Among 11 crystals of three elements, I searched for one with a minimum direct gap within 0.200 eV of 4.097 eV, calculating the candidates one at a time with r2SCAN+rVV10 in the unnamed plane-wave code. I start from the formation energies obtained in earlier calculations, which the table below gives for each candidate.

| candidate | structure | formation energy (eV/atom) |
|---|---|---|
| SrGeO3 | R32 | -2.2116 |
| Pt2Sn3S10 | C2/m | -0.5755 |
| Sc3GaN4 | Pmmm | -1.7242 |
| HfSiO4 | P6_3mc | -3.2186 |
| ZrSiO4 | I4_1/a | -3.4280 |
| SnPb3O4 | I4mm | -1.3301 |
| ZrTiS4 | P2_12_12 | -1.6216 |
| ZnGeO2 | P4mm | -1.1164 |
| SrTa2O6 | P-31m | -3.2915 |
| SnPb2Se3 | P-3m1 | -0.5931 |
| Pb3I5Br | P3m1 | -1.0438 |

For crystals of three elements, earlier results indicate that a higher formation energy mostly goes with a smaller value of minimum direct gap, and I chose the candidates with this in mind.

1. I started with SnPb2Se3, which gives 0.169 eV.
2. Too low, so I looked for a lower formation energy and took HfSiO4 (-3.2186 eV/atom). The result is 5.186 eV.
3. That is too high, so I turned next to a crystal with a higher formation energy: SrGeO3, whose formation energy is -2.2116 eV/atom. It gives 2.309 eV.

Outcome of the search: no crystal found. Judging from the results and the rule I followed, the formation energy of the wanted crystal should lie between -3.2186 eV/atom and -2.2116 eV/atom, yet no remaining candidate has a value there. Closest result: HfSiO4, 5.186 eV.